**Finding a given effective hole mass among crystals that contain arsenic**

The question is which of 14 crystals that contain arsenic has an effective hole mass of 0.54 mₑ, within 0.02 mₑ. The effective hole mass is calculated with AM05 in SIESTA 5.4.2, one candidate at a time.

For each candidate, the minimum direct gap is known from previous calculations:

```
candidate              minimum direct gap (eV)
Ga5AsP4 (R3m)                             1.32
Al5AsP4 (Cm)                              1.76
NaAsTeSe (P3m1)                           0.68
Al2In3As5 (I-4m2)                         0.40
Al3As2P (P3m1)                            2.18
Li3LaAsP (P3m1)                           0.78
RbMg4As2P (P4/mmm)                        1.45
Ga5AsP4 (Cm)                              1.55
Al4AsP3 (Amm2)                            1.39
Al5InAs6 (P3m1)                           1.14
AlGa2As3 (Cm)                             0.68
Li6AsP (P-6m2)                            1.93
NaBeAs (half-Heusler)                     2.03
AlGa4As2P3 (R3m)                          1.25
```

The choice of candidates rests on earlier results for crystals that contain arsenic: those with a larger minimum direct gap mostly have a larger effective hole mass. The search begins with Al5InAs6, whose effective hole mass is 0.25 mₑ. The value is too low, so a larger minimum direct gap is needed. Li6AsP, at 1.93 eV, gives 0.53 mₑ. So this crystal is the one that was wanted, and no further candidates need to be checked.